## Matching a target elastic constant C12 within a set of crystals of space group P-6m2

Which of 11 crystals of space group P-6m2 has an elastic constant C12 of 318 GPa, within 6 GPa? The elastic constant C12 is calculated with MACE-MPA-0 in MACE for one candidate at a time.

The mean nearest-neighbour distance of each candidate is known from earlier calculations:

| candidate | mean nearest-neighbour distance (Å) |
|---|---|
| CdAu2Pt2Ge | 2.725 |
| TaWSb2 | 2.756 |
| Co6RuW | 2.506 |
| Ba6GeTeN2 | 2.911 |
| Al2Ni7Si2 | 2.350 |
| Na6CS | 2.728 |
| HfTaNb2C4 | 2.131 |
| Ca3ZnO4 | 2.227 |
| LuY3Zr4Hf8 | 3.170 |
| GaInBi2Se6 | 2.709 |
| In2Ni3Ag | 2.612 |

Earlier results for crystals of space group P-6m2 show that those with a larger mean nearest-neighbour distance mostly have a lower elastic constant C12. This guides the choice of candidates.

First candidate: LuY3Zr4Hf8. Its elastic constant C12 is 66 GPa. That is too low. Next comes a crystal with a smaller mean nearest-neighbour distance: Al2Ni7Si2, at 2.350 Å. It gives 179 GPa. Below target. HfTaNb2C4, whose mean nearest-neighbour distance is smaller at 2.131 Å, gives 321 GPa. This crystal matches the target of 318 GPa. The search ends after three runs.